Calculations with PET-OMAD-S+D3(BJ) in UPET 0.3.1 were run for Cs2Pb2Br3Cl3 (Cm) to find the biaxial strain in the (100) plane giving a strain normal to the plane of -0.99 %, within 0.20 %. Only the settings -1.6, -0.8, +0.8 and +1.6 % were accessible to the calculations.

At -0.8 %, the first calculation gave 0.98 %.
The next setting followed from physics: a crystal that is stretched in a plane usually gets thinner across it. As the value was too high, we ran +1.6 %, which gave -1.84 %.
A straight line through the last two runs reached the target at about +0.88 %. The nearest available setting was +0.8 %, which gave -0.90 %.
This met the requirement, and no further runs were made.

The table below lists all runs described above, in the order in which they were made.

```json
[
  {"strain (%)": -0.8, "normal strain (%)": 0.98},
  {"strain (%)": 1.6, "normal strain (%)": -1.84},
  {"strain (%)": 0.8, "normal strain (%)": -0.90}
]
```